Here 12 crystals of space group I4/mmm are searched for a transverse speed of sound of 2.3 km/s, within 0.1 km/s. PBEsol runs in the unnamed plane-wave code take them one after another. For each candidate, earlier calculations have already given the mean nearest-neighbour distance:

| candidate | mean nearest-neighbour distance (Å) |
|---|---|
| Ca4P2O | 2.5038 |
| NbRu2 | 2.6161 |
| LaFe2As2 | 2.4665 |
| Al3Ag | 2.8535 |
| ThNi2Si2 | 2.4758 |
| Ba2Ca3As2O2 | 2.6789 |
| CrSi2 | 2.4502 |
| Ba3Sc2O6 | 2.1951 |
| Hf2TiMoN4 | 2.1650 |
| V7Cu | 2.5165 |
| Pb8Te4Se3S | 3.1126 |
| Sc2Zn4FeGe2 | 2.5707 |

For crystals of space group I4/mmm, a larger mean nearest-neighbour distance has mostly come with a lower transverse speed of sound in earlier results, and the choice uses this. The first candidate is Ba3Sc2O6. Its transverse speed of sound comes out as 2.9 km/s. Too high. A crystal with a larger mean nearest-neighbour distance comes next: CrSi2, at 2.4502 Å. It gives 5.9 km/s. Against the tendency, CrSi2 landed further from the target. Clearly mean nearest-neighbour distance alone does not decide. To bring the value down, the next candidate has a larger mean nearest-neighbour distance: Pb8Te4Se3S (3.1126 Å). It returns 1.8 km/s. To bring the value up, the next candidate has a smaller mean nearest-neighbour distance: Al3Ag (2.8535 Å). It returns 2.3 km/s. Done in four runs: this crystal is the one that was looked for.